This section searches 11 crystals that contain silicon for one with a band gap of 5.0 eV, within 0.2 eV, calculating one candidate at a time with PBEsol in CP2K 2026.2. Geometries come from an earlier relaxation with r2SCAN.

Already available for all candidates is the mean atomic mass, listed here.

<table>
<tr><th>candidate</th><th>structure</th><th>mean atomic mass (u)</th></tr>
<tr><td>Nb2CuSi2</td><td>Immm</td><td>61.1</td></tr>
<tr><td>ZrNi6Si4</td><td>P-6m2</td><td>50.5</td></tr>
<tr><td>Si3GeO8</td><td>P2/m</td><td>23.7</td></tr>
<tr><td>SiBi12O20</td><td>I23</td><td>86.5</td></tr>
<tr><td>Co4SiGe</td><td>P-6m2</td><td>56.1</td></tr>
<tr><td>SiGeO4</td><td>P2_1/c</td><td>27.5</td></tr>
<tr><td>Si3CO8</td><td>P3m1</td><td>18.7</td></tr>
<tr><td>ZrSi3O8</td><td>Immm</td><td>25.3</td></tr>
<tr><td>Al2Ga2SiO8</td><td>C2/m</td><td>26.9</td></tr>
<tr><td>ZrNbW2Si4</td><td>Pm</td><td>83.0</td></tr>
<tr><td>VSi</td><td>Pnma</td><td>39.5</td></tr>
</table>

Earlier results for crystals that contain silicon show that those with a higher mean atomic mass mostly have a smaller band gap. This guides the choice of candidates. Starting with Nb2CuSi2, the calculation gives 0.0 eV. With the value below the target, Si3GeO8 is tried next for its lower mean atomic mass of 23.7 u. The result is 3.9 eV. This is too low, so a crystal with a lower mean atomic mass comes next: Si3CO8, whose mean atomic mass is 18.7 u. It gives 5.1 eV. That is close enough to 5.0 eV, so the search stops after three runs.